# Selecting among crystals that contain antimony by mean nearest-neighbour distance

Which of the 17 crystals that contain antimony has a mean nearest-neighbour distance of 2.988 Å? A result within 0.040 Å is accepted, and the mean nearest-neighbour distance is obtained for each candidate separately from rev-vdW-DF2 calculations in VASP 6.6.1.

Values of mean atomic mass, already available for all candidates, are listed here.

```
candidate      structure  mean atomic mass (u)
AlGe2SbSe5          P3m1                 76.54
Sb4Te4SeS             Cm                110.85
FeSbO3              P4mm                 45.12
ScGeSbTeSe3           Pm                 86.27
Ge2SbPTe5           P3m1                104.00
ScGe2BiSb2Te8        R3m                118.82
BiSb3S6              R3m                 76.66
Al4B2Sb3N3          P3m1                 44.74
GaGe2SbS5           P3m1                 55.23
GeSnSb2S5            R3m                 66.13
Sn3Sb6Te11Se          Cm                122.35
TaGe2SbTe5          P3m1                120.66
InSbTe3             P2/m                123.88
Bi3SbTe4Se2           Pm                141.70
AlB5Sb6               Pm                 67.63
SiPbSb2              R3m                119.70
BiSb3Te6              Pm                133.99
```

Earlier results for crystals that contain antimony show that those with a higher mean atomic mass mostly have a larger mean nearest-neighbour distance. This is used to guide the choice of the next candidate. A first calculation is made for TaGe2SbTe5, giving 2.834 Å. As the result is too low, BiSb3Te6 is taken next, its mean atomic mass of 133.99 u being higher. The calculation gives 3.046 Å. From a linear estimate based on the last two results, the target should be met at a mean atomic mass near 130.34 u. The closest candidate left is InSbTe3, with 123.88 u, for which 3.005 Å is obtained. This crystal is therefore the one sought, and the search is ended.